Goal: find the biaxial strain in the (010) plane that brings the volume per atom of Si3GeO8 (C2/m) to 8.423 Å³ within 0.020 Å³, using r2SCAN calculations in VASP. My runs are limited to -1, 0, +1 and +2 %.

Starting point: 0 %, with a result of 8.167 Å³. The value so far is too low. Since stretching a crystal usually gives it more volume, I moved to +1 %, which gave 8.287 Å³.

A straight line through the last two runs reaches the target at about +2.1 %. The nearest available setting is +2 %, which gives 8.412 Å³. That is within tolerance, so I stopped there.